**Pressure needed for a chosen volume per atom in B2PN (Amm2)**

Target: a volume per atom of 11.830 Å³ for B2PN (Amm2), within 0.050 Å³. I vary the pressure and calculate with r2SCAN+D3(BJ), using the unnamed code. The available settings are 0, 1, 2 and 3 GPa, and nothing in between.

Starting point 0 GPa. Result: 12.526 Å³. Current result: too high. Because pressure lowers the volume per atom, the next setting is 2 GPa. It gives 11.809 Å³. That meets the target of 11.830 Å³, and I end the search.